**The volume per atom of crystals of four elements and the choice of a candidate**

Here the task is to find, among 9 crystals of four elements, a crystal with a volume per atom of 19.6 Å³, within 0.4 Å³. The volume per atom is calculated in VASP with PBEsol, candidate by candidate. For all candidates, the mean atomic mass is known beforehand. It is listed below.

```json
[
  {"candidate": "BaPd2GeP (P4mm)", "mean atomic mass (u)": 90.75},
  {"candidate": "ZrTi2GeO8 (Cmmm)", "mean atomic mass (u)": 32.30},
  {"candidate": "Ti2WMoC4 (C2/m)", "mean atomic mass (u)": 52.95},
  {"candidate": "Li2LuYF8 (I-4)", "mean atomic mass (u)": 35.81},
  {"candidate": "Zr3Ge4Sn2C (Imm2)", "mean atomic mass (u)": 81.36},
  {"candidate": "TiTaCo5Ru (Pmm2)", "mean atomic mass (u)": 78.07},
  {"candidate": "TiZn2PbO6 (R3)", "mean atomic mass (u)": 48.18},
  {"candidate": "GaB3P2N2 (P3m1)", "mean atomic mass (u)": 24.01},
  {"candidate": "NbVCN (Pm)", "mean atomic mass (u)": 42.47}
]
```

Previous results for crystals of four elements show mean atomic mass and volume per atom rising mostly together, those with a higher mean atomic mass having a larger volume per atom. This guides the selection.

The calculation for the first candidate, Li2LuYF8, yields 11.6 Å³. This is too low, so a crystal with a higher mean atomic mass comes next: TiTaCo5Ru, with a mean atomic mass of 78.07 u. It gives 11.7 Å³. Too low a result calls for a higher mean atomic mass. The choice falls on BaPd2GeP, whose mean atomic mass is 90.75 u, and it gives 19.7 Å³. The result agrees with 19.6 Å³ within the tolerance, which identifies this crystal as the one sought.